Using PBE in Quantum ESPRESSO, we went through 10 crystals that contain zirconium one candidate at a time, looking for one with a formation energy of −0.4382 eV/atom, within 0.1000 eV/atom.

Earlier calculations give the mean nearest-neighbour distance for every candidate, as summarised in the following table.

```
candidate,structure,mean nearest-neighbour distance (Å)
BaCaZr2O6,Amm2,2.1599
ZrSi3O8,P3m1,1.6476
Zr5NbN6,C2/m,2.2641
ZrHfPb2O6,R3m,2.1265
ZrHfSiGeO8,I-4,1.7996
Zr3Hf2VN6,P3m1,2.2383
SrZrAl2O6,R32,1.9767
Zr2Hf3,C2/m,3.1414
KZr2BiO6,Pmm2,2.1538
ScZr2HfCu4Si8,I4mm,2.5478
```

Among crystals that contain zirconium, a larger mean nearest-neighbour distance has mostly gone together with a higher formation energy in earlier results. This trend guides which candidate we try next.

First in line is BaCaZr2O6. Its formation energy is −3.2172 eV/atom. The value lies below the target, so we move to Zr2Hf3, whose larger mean nearest-neighbour distance of 3.1414 Å should help. It gives −0.0004 eV/atom. The value lies above the target, so we move to ScZr2HfCu4Si8, whose smaller mean nearest-neighbour distance of 2.5478 Å should help. It gives −0.4843 eV/atom. This is close enough to −0.4382 eV/atom to satisfy the tolerance, and we take this crystal as the result.